### The elastic constant C12 of crystals that contain nickel: finding a match to a target

Which of 11 crystals that contain nickel has an elastic constant C12 of 98 GPa, within 3 GPa? The elastic constant C12 is calculated with PBEsol in VASP, one candidate at a time.

Known values of volume per atom from earlier calculations:

| candidate | volume per atom (Å³) |
|---|---|
| Ba2NiMoO6 (Fm-3m) | 12.8 |
| Ni2Si (I4/mmm) | 12.1 |
| Ga2NiPt (P4/mmm) | 13.3 |
| Hf2NiPtSn2 (R3m) | 19.6 |
| NiS (NiAs type) | 12.7 |
| NiP2O6 (P-31m) | 8.4 |
| ScNi (CsCl type) | 15.2 |
| NiPd (WC type) | 12.8 |
| Ni2CuSn (Heusler) | 12.8 |
| Ti2Co2NiSi4 (P3m1) | 13.7 |
| In2Ni3Ag (P6/mmm) | 16.4 |

For crystals that contain nickel, earlier results link a larger volume per atom to lower values of elastic constant C12 in most cases, which guides the choice of candidate. The first candidate is NiS, with an elastic constant C12 of 157 GPa. This is more than the target, which points toward a larger volume per atom. In2Ni3Ag, with 16.4 Å³, gives 111 GPa. This is above the target. A candidate with a larger volume per atom should help, and Hf2NiPtSn2 has one, at 19.6 Å³. Its result is 99 GPa. That meets the target of 98 GPa, and the search stops after three runs.